The target is a density of 11.481 g/cm³ for NiPt3Si2Ge2 (Pm), with a tolerance of 0.009 g/cm³. The setting varied is strain along [001] under uniaxial stress, and each point is calculated with PET-OMat-S in UPET. Only -2.4, -1.2, 0, +1.2 and +2.4 % can be used as settings for the runs.

We start at -2.4 % and obtain 11.517 g/cm³. The value so far is too high. Since stretching a crystal usually lowers its density, the next run uses 0 %, which gives 11.435 g/cm³. A linear estimate from the last two points gives about -1.3 %. The closest setting available, -1.2 %, gives 11.476 g/cm³. With the result this close to 11.481 g/cm³, within the tolerance, no further runs are needed. The search took three runs.

For reference, the full sequence of runs is tabulated below.

```
strain (%)  density (g/cm³)
-2.4                 11.517
0                    11.435
-1.2                 11.476
```